This search goes through 10 crystals that contain hafnium one at a time, calculating the formation energy with PET-OMat-S in UPET, until one reaches -0.59 eV/atom within 0.04 eV/atom. The mean nearest-neighbour distance of each candidate is already known from earlier calculations:

```
candidate             mean nearest-neighbour distance (Å)
ZrHfC2 (P4/mmm)                                      2.34
Hf2MoN3 (Immm)                                       2.22
ZrHf2VN4 (Cmmm)                                      2.22
HfTiPb2S6 (Pmm2)                                     2.45
Hf2Ti3B2C3 (Cm)                                      2.21
Zr4HfTi2WN8 (I4/mmm)                                 2.24
Hf4CoP (P4/mcc)                                      2.67
HfSiN2 (P4/mmm)                                      2.24
Zr2Hf3 (R-3m)                                        3.02
Zr7HfS4 (Cm)                                         2.66
```

Earlier results for crystals that contain hafnium suggest that the formation energy is mostly higher where the mean nearest-neighbour distance is larger, and the search uses this as a guide. First up is Hf2MoN3: its formation energy comes out at -1.32 eV/atom. Since the value falls short, we chose Hf4CoP, with a larger mean nearest-neighbour distance of 2.67 Å, and obtained -0.61 eV/atom. That identifies the crystal sought, and no further candidates are needed.